Calculations with PBEsol in Quantum ESPRESSO are used to find the biaxial strain in the (001) plane at which the Fermi velocity of ReMo2 (Fmmm) equals 6.49 ×10⁵ m/s to within 0.01 ×10⁵ m/s. The search is confined to -2, -1, 0, +1 and +2 %, since runs are possible at these settings only.

A first run at 0 % gives a value of 6.57 ×10⁵ m/s. The value exceeds the target. To establish which way to go, a run at -2 % follows. It gives 6.68 ×10⁵ m/s.

A straight line through the two latest points meets the target near +1.5 %, so +1 % is chosen. Result: 6.49 ×10⁵ m/s. That meets the target of 6.49 ×10⁵ m/s within the set tolerance, so no further runs are needed.